Which of 8 crystals of space group R-3m has an effective electron mass of 0.62 mₑ, within 0.02 mₑ? Calculations with vdW-DF-cx in VASP 6.6.1 are run for one candidate at a time.

The table below lists the minimum direct gap for each candidate. These values come from earlier calculations.

```
candidate	minimum direct gap (eV)
LiSbTe2	0.74
ScAuO2	1.89
InCuO2	0.71
CuRhO2	1.01
ZrNCl	2.12
Li2HCl	4.11
Hf5SiN8	1.24
KN3	4.57
```

Earlier work on crystals of space group R-3m links the minimum direct gap to the effective electron mass. Where the minimum direct gap is larger, the effective electron mass is mostly larger as well. This guides the selection.

The first candidate is InCuO2. Its effective electron mass comes out as 0.48 mₑ.

The value falls short of the target, so the search moves to a larger minimum direct gap. The next candidate, CuRhO2, has 1.01 eV. It yields 0.53 mₑ.

A linear estimate based on the two most recent results suggests a minimum direct gap of about 1.55 eV. The nearest remaining crystal is Hf5SiN8, whose minimum direct gap is 1.24 eV. It gives 0.34 mₑ.

Contrary to the expected trend, Hf5SiN8 takes the value further from the target. This shows that the minimum direct gap is not the only factor. The search continues. Since the result is too low, a candidate with a larger minimum direct gap is chosen. ScAuO2 has a minimum direct gap of 1.89 eV and gives 0.62 mₑ.

This crystal is therefore the one sought, and the search ends.